# Effect of share of Pt replaced by Ni on the longitudinal speed of sound of TiPtGe (half-Heusler)

Target: a longitudinal speed of sound of 5.15 km/s for TiPtGe (half-Heusler), within 0.07 km/s. Setting varied: share of Pt replaced by Ni. Method: HSE06 in the unnamed plane-wave code. The data set covers 0, 25, 50, 75 and 100 % and no other settings.

Run 1 is at 100 %. The result is 6.56 km/s. The first result, from an end setting, was too high. Settings on one side are all that is left. We try 50 % next. The result is 5.69 km/s.

Drawing a straight line through the last two results puts the target near 19 %. The closest setting we can use is 25 %. The result is 5.41 km/s. The last two runs give a linear estimate of about 2 %. The next run is at 0 %, the nearest available setting. It gives 5.19 km/s. The target is met within the tolerance. The search ends after four runs.